This section finds the share of Al replaced by Ti giving AlN (rock salt) a density of 5.288 g/cm³, within 0.080 g/cm³, using PBEsol calculations in Quantum ESPRESSO. The permitted settings are 0, 25, 50, 75 and 100 %. No other values can be requested.

A first calculation at 50 % gives 4.780 g/cm³. This is too low. A single run does not show which direction raises the value, so a second run is made at 25 %. It gives 4.428 g/cm³. A straight line through the last two runs reaches the target at about 86 %. The nearest available setting is 75 %, which gives 5.147 g/cm³. The last step moved in the right direction but not far enough. The next run, at 100 %, gives 5.529 g/cm³. No setting reaches the target. 75 % and 100 % are neighbouring settings whose results bracket 5.288 g/cm³, but neither lies within the tolerance. The closest is 75 %, with 5.147 g/cm³. Linear interpolation between the two results reaches 5.288 g/cm³ at about 84 %.